For Ge2As2Te4S (R3m) we are looking for the biaxial strain in the (0001) plane that gives a band gap of 0.282 eV, with a tolerance of 0.006 eV. The calculations use LDA in CP2K. The list of possible settings is short: -1, 0, +1 and +2 %. Nothing outside that list can be run.

At 0 %, our first calculation comes out at 0.218 eV.

That falls short of the target. Since one run can't show the direction, we also try +1 %, which gives 0.265 eV.

We keep going in the same direction, to +2 %, since the last step didn't reach the target. The result is 0.296 eV.

We end up with +1 % and +2 %, two neighbouring settings whose results bracket 0.282 eV without either falling within the tolerance. The closer one is +2 %, at 0.296 eV. A straight line between them crosses the target at about +1.5 %.